### Biaxial strain in the (110) plane as a control on the mean nearest-neighbour distance of Ca2SiO4 (I4/mmm)

We ask at which biaxial strain in the (110) plane the mean nearest-neighbour distance of Ca2SiO4 (I4/mmm) reaches 1.923 Å, within 0.002 Å, and answer this with calculations using PBEsol in VASP. We restrict the runs to -1, 0, +1 and +2 %, and no intermediate settings are computed.

We begin at 0 % and obtain 1.937 Å.
The current result is too high, and stretching a crystal usually moves its atoms apart. The next run therefore uses -1 % and yields 1.923 Å.
With this result inside the tolerance, the search concludes.